Using tblite with GFN1-xTB, candidates from 12 point defects in crystals that contain germanium are calculated one by one until the maximum gap near the Fermi level matches 2.91 eV within 0.10 eV.

The table below lists the change in volume per atom of every candidate, taken from earlier calculations.

| candidate | crystal structure | defect | change in volume (%) |
|---|---|---|---|
| GeC | R3m | In-doped, cell of 30 atoms | 0.93 |
| GeC7 | P-43m | Sn-doped, cell of 64 atoms | 0.60 |
| Si9Ge5 | R3m | 3.7% Sb | 0.63 |
| SiGe3C4 | P-43m | In-doped, cell of 32 atoms | 1.80 |
| SiGe5C6 | P31m | 20% Al | 1.29 |
| Si3Ge4 | R3m | Sn-doped, cell of 42 atoms | 0.54 |
| SiGe2 | F222 | 12.5% As, −1% biaxial strain in the (110) plane | -0.46 |
| Si5Ge3 | Pmm2 | P-doped, +1.5% biaxial strain in the (001) plane, cell of 32 atoms | -0.75 |
| Si4GeC5 | P3m1 | Al-doped, cell of 40 atoms | 0.82 |
| Si4Ge5Sn | Cm | C-doped, cell of 30 atoms | -4.96 |
| Si7Ge3 | Cm | Bi-doped, cell of 30 atoms | 1.37 |
| Si2GeN4 | Cc | Ga-doped, cell of 28 atoms | 1.00 |

In earlier results for point defects in crystals that contain germanium, crystals with a larger change in volume per atom mostly show a larger maximum gap near the Fermi level. That is the rule used here to select candidates.

1. The search begins with SiGe5C6 with 20% Al, whose maximum gap near the Fermi level is 0.53 eV.
2. That is too low, so the next candidate should have a larger change in volume per atom: In-doped SiGe3C4, with 1.80 %. It gives 2.82 eV.

Since the result lies within the tolerance, the search is over and this crystal is the one sought.